# Screening crystals of four elements for a target band gap

11 crystals of four elements are candidates. Goal: band gap 1.22 eV within 0.10 eV. The band gap of each is computed in turn with LDA in VASP.

The formation energy of each candidate is known from earlier calculations:

```
candidate    structure  formation energy (eV/atom)
Na2TaNbO6           R3                     −2.9377
NaLiZn3Te4       P-43m                     −0.5110
Al3In3Sb5As       P3m1                     −0.1112
CsPbBr2Cl       P4/mmm                     −1.5480
Zn5CdHg2Te8         Pm                     −0.3038
BaZr2PbO6         Amm2                     −3.2557
In2CuAsS2        I-4m2                     −0.4263
TaVCN             P3m1                     −0.8511
Nb4AlRuC2        P-3m1                     −0.4800
AlIn2As2P           Cm                     −0.3041
GeBi2Te2Se2      I-4m2                     −0.1154
```

For crystals of four elements, earlier results indicate that band gaps mostly fall as formation energies rise. Candidates are chosen accordingly.

1. Candidate 1, Al3In3Sb5As: band gap 0.00 eV.
2. That is too low. Next comes a crystal with a lower formation energy: TaVCN, at −0.8511 eV/atom. It gives 0.00 eV.
3. The value is too low. CsPbBr2Cl, with a lower formation energy of −1.5480 eV/atom, comes next and gives 1.19 eV.

This crystal matches the target of 1.22 eV. The search ends after three runs.